At which biaxial strain in the (11-20) plane does the strain normal to the plane of BiFeO3 (R3c) reach 1.58 %, within 0.10 %? We answer this with calculations using r2SCAN in the unnamed plane-wave code. Runs are available at -2, -1, +1 and +2 % and at no other settings.

The first run, at +2 %, gives -1.38 %. It helps to recall that a crystal that is stretched in a plane usually gets thinner across it. With the value too low, this points us toward -1 %, which gives 0.79 %.

A straight line through the last two runs reaches the target at about -2.1 %. The nearest available setting is -2 %, which gives 1.58 %. This result is close enough to the target, so the search stops after three runs.